**Selecting one of the crystals that contain selenium by its band gap**

One at a time, candidates from 9 crystals that contain selenium are calculated with PBEsol+D3(BJ) in GPAW, until one shows a band gap of 0.46 eV within 0.06 eV. The calculations start from structures that had already been relaxed with r2SCAN. The mean atomic mass of each candidate is already known and is listed below:

```json
[
  {"candidate": "Mg6Te2Se3S (P3m1)", "mean atomic mass (u)": 55.83},
  {"candidate": "Mg3Se2S (I-4m2)", "mean atomic mass (u)": 43.82},
  {"candidate": "MgCd5Se3S3 (P3m1)", "mean atomic mass (u)": 76.62},
  {"candidate": "GaCu2AgSe4 (I-42m)", "mean atomic mass (u)": 77.57},
  {"candidate": "CdSnSe (Cmme)", "mean atomic mass (u)": 103.36},
  {"candidate": "ZnHg3Se2S2 (Pmm2)", "mean atomic mass (u)": 111.15},
  {"candidate": "Ga2SeS2 (Imm2)", "mean atomic mass (u)": 56.51},
  {"candidate": "ZnIn4CdSe8 (C2)", "mean atomic mass (u)": 90.63},
  {"candidate": "ZnCu2GeSe4 (I-42m)", "mean atomic mass (u)": 72.62}
]
```

In earlier results for crystals that contain selenium, mean atomic mass and band gap have mostly moved in opposite directions, a higher mean atomic mass going with a smaller band gap. This helps decide which candidate to try. The first candidate is Mg6Te2Se3S, with a band gap of 1.52 eV. To bring the value down, a crystal with a higher mean atomic mass is chosen: GaCu2AgSe4, at 77.57 u. It gives 0.00 eV. A straight line through the last two results puts the target at a mean atomic mass of about 70.99 u. Among the crystals left, ZnCu2GeSe4 comes nearest, at 72.62 u, and gives 0.00 eV. Too low, so Ga2SeS2 is tried next, with a lower mean atomic mass of 56.51 u. Its result is 0.50 eV. That matches the target of 0.46 eV, and the search stops with this crystal.